**Searching crystals of space group R3 for a target band gap**

Here the task is to find, among 12 crystals of space group R3, a crystal with a band gap of 3.6 eV, within 0.1 eV. The band gap is calculated in VASP 6.6.1 with TPSS, candidate by candidate. Relaxation of the crystal structures had been done with PBEsol before the present calculations.

The search can draw on the mean atomic mass of each candidate, already known and given in the table below.

| candidate | mean atomic mass (u) |
|---|---|
| Co3RuSi4 | 49 |
| ScAl2InO6 | 31 |
| AlGaIn2Se6 | 80 |
| Si3Pb3N8 | 58 |
| MgHgGeSnO6 | 51 |
| MgZnGeSnO6 | 38 |
| MgCdGeSnO6 | 42 |
| Mg2TaMoO6 | 42 |
| Li2TaNbO6 | 38 |
| Co4Si3Ge | 49 |
| Co3PtSi4 | 61 |
| Li2TaPO6 | 32 |

The choice of candidates rests on earlier results for crystals of space group R3: in these, a higher mean atomic mass usually comes with a smaller band gap.

For MgHgGeSnO6, the first candidate, the calculated band gap is 1.4 eV. This is too low, so a crystal with a lower mean atomic mass comes next: Li2TaPO6, with a mean atomic mass of 32 u. It gives 3.8 eV. The result is too high. The next candidate therefore has a higher mean atomic mass: Li2TaNbO6, at 38 u, which gives 3.6 eV. This crystal meets the target, and the search ends after three runs.